For 12 films with (100) faces, the aim is to find one with an ionisation energy of 5.146 eV (tolerance 0.100 eV). The ionisation energy was obtained one candidate at a time, using LDA in Quantum ESPRESSO. For each candidate, band gap is already known from earlier calculations and is listed here:

\begin{tabular}{lrrr}
\hline
candidate & crystal structure & film & band gap (eV) \\
\hline
Sc2SeS2(100) & I-4m2 & 7.6 Å & 0.454 \\
P3N5(100) & Imm2 & 5.2 Å & 1.723 \\
ZnHgF4(100) & Cmmm & 10.5 Å & 1.290 \\
Sc3Ga2N5(100) & C2/m & 3.5 Å & 0.262 \\
Zr2TeSO2(100) & P2\_1 & 11.6 Å & 0.951 \\
SnO2(100) & I4\_1/amd & 4.0 Å & 1.841 \\
Si2GeSn(100) & Pmma & 8.0 Å, H-capped & 0.396 \\
Al2O3(100) & C2/m & 11.4 Å & 4.508 \\
TiO2(100) & C2/m & 11.6 Å & 2.804 \\
Li2HfO3(100) & C2/m & 14.0 Å & 4.161 \\
Li3AlGa2O6(100) & C2/m & 4.3 Å & 2.229 \\
HfO2(100) & P4\_2/nmc & 3.5 Å & 3.911 \\
\hline
\end{tabular}

For films with (100) faces, earlier results show that a larger band gap mostly goes with a higher ionisation energy. This was used to guide the choice.

Starting with P3N5(100), a value of 6.948 eV is found. As the result is above the target, Sc3Ga2N5(100) was chosen next for its smaller band gap (0.262 eV). This gives 5.187 eV. This is therefore the crystal that was being looked for, with the target of 5.146 eV met within tolerance.